Finding the biaxial strain in the (010) plane that gives Ni2PdPtSi4 (Pm) the right volume per atom

To settle which biaxial strain in the (010) plane yields a volume per atom of 13.717 Å³ for Ni2PdPtSi4 (Pm), within 0.020 Å³, a series of RPBE calculations was run in SIESTA 5.4.2. Runs are available at -3.6, -2.4, -1.2 and 0 % and at no other settings.

The search begins at -2.4 %, where the result is 13.854 Å³. So far the result is too high. Physics offers a guide here: stretching a crystal usually gives it more volume. Following that hint, the next run uses -3.6 % and yields 13.730 Å³. With that, the target of 13.717 Å³ is met within the tolerance, and two runs turned out to be enough.